I want the band gap of WO3 (P-42_1m) to come to 1.80 eV, within 0.01 eV, and I search for the strain along [110] under uniaxial stress that achieves this with r2SCAN calculations in the unnamed code. For this exercise, runs are possible at 0, +0.5, +1 and +1.5 % only.

My first run, at 0 %, gives 1.64 eV. Too low on the first run, at a setting that cannot be pushed further: so the remaining candidates all lie on one side. The next run uses +0.5 % and gives 1.68 eV. Still not far enough, although the direction is right. The run at +1 % gives 1.74 eV. By a straight line through the two most recent points, the target lies at about +1.50 %. At +1.5 %, the closest setting I can use, I get 1.80 eV. That is within the tolerance, which ends the search.